# Finding a crystal with a wanted shear modulus among crystals that contain zinc

Sought: a crystal among 9 crystals that contain zinc with a shear modulus of 58.02 GPa, to within 2.00 GPa. Calculations use MACE-MPA-0 in MACE 0.3.16, one candidate after another.

From earlier calculations, the mean nearest-neighbour distance of every candidate is already known.

```
candidate	structure	mean nearest-neighbour distance (Å)
SrHfZn2	P4/mmm	3.00
Zn6Te5S	P31m	2.55
La4Zn8AsP3C4	I4mm	2.31
MgZnNiAu	P4/mmm	2.65
Zn2CdTe3	Imm2	2.72
Mg3Zn2Se5	C2/m	2.70
Zn2GaIn3O8	R-3m	2.07
ZnSiO3	Pnma	1.85
MgZnSnO4	Imma	2.03
```

Within crystals that contain zinc, mean nearest-neighbour distance and shear modulus mostly move in opposite directions in earlier results, with a larger mean nearest-neighbour distance giving a lower shear modulus. This guides which candidate comes next. The search starts with SrHfZn2, which gives 31.88 GPa. Too low, so the search moves to a smaller mean nearest-neighbour distance. Mg3Zn2Se5, at 2.70 Å, gives 38.17 GPa. That is too low, so a crystal with a smaller mean nearest-neighbour distance comes next: Zn6Te5S, with 2.55 Å. It gives 21.39 GPa. Against expectation, the value for Zn6Te5S moves off target. Other factors besides mean nearest-neighbour distance play a part, and the search goes on. Since the value is too low, Zn2GaIn3O8 follows, with its smaller mean nearest-neighbour distance of 2.07 Å. The result is 59.02 GPa. Its result matches the target of 58.02 GPa within the tolerance, and the search stops after four runs.